Adjustment of the uniaxial stress of Mg2GeSnN4 (Pc) through the strain along [001] under uniaxial stress

The aim is to identify the strain along [001] under uniaxial stress for which the uniaxial stress of Mg2GeSnN4 (Pc) equals 1.68 GPa to within 0.40 GPa. This is addressed by calculations with VASP at the PBEsol level. Only the settings -2, -1, +1 and +2 % could be sampled in the runs.

At +2 %, a value of 3.65 GPa is obtained. It is known that more stretching needs more tensile stress. With the value so far too high, +1 % was therefore calculated next, giving 1.82 GPa. Since the deviation from 1.68 GPa is within the tolerance, this setting was accepted and the search was terminated after two runs.